**Which of the crystals that contain bismuth has the wanted formation energy**

Using PBEsol in VASP 6.6.1, we calculate the formation energy of 13 crystals that contain bismuth one at a time until one reaches -2.2340 eV/atom, within 0.0900 eV/atom.

For reference, the table lists the volume per atom of each candidate, taken from earlier calculations.

| candidate | structure | volume per atom (Å³) |
|---|---|---|
| MgHgBi | half-Heusler | 27.8 |
| In3Au2Bi | R3m | 24.7 |
| CdGeBi2 | P-4m2 | 27.2 |
| Ag9AuBi2 | Cmmm | 18.6 |
| SrMnBi2 | P4/nmm | 28.4 |
| In4Bi3Sb | I4mm | 28.8 |
| ScRuBi2O6 | P4/mmm | 12.6 |
| ScTiBi2O6 | R3 | 12.7 |
| SrHfBiSb5 | P4/mmm | 26.7 |
| InBiO3 | Cm | 15.9 |
| AlBiO3 | cubic perovskite | 10.6 |
| SrFeSnBi | I4/mmm | 26.4 |
| Al2BiSb | P-4m2 | 30.6 |

Among crystals that contain bismuth, a larger volume per atom has mostly gone together with a higher formation energy in earlier results. This trend, which we apply only within crystals that contain bismuth, guides our choice.

The search starts with In4Bi3Sb, for which the result is -0.0029 eV/atom.

The value is too high. A smaller volume per atom should help, so we take AlBiO3, whose volume per atom is 10.6 Å³, and obtain -2.1531 eV/atom.

The search is thus finished after two runs, since this crystal is the one we set out to find.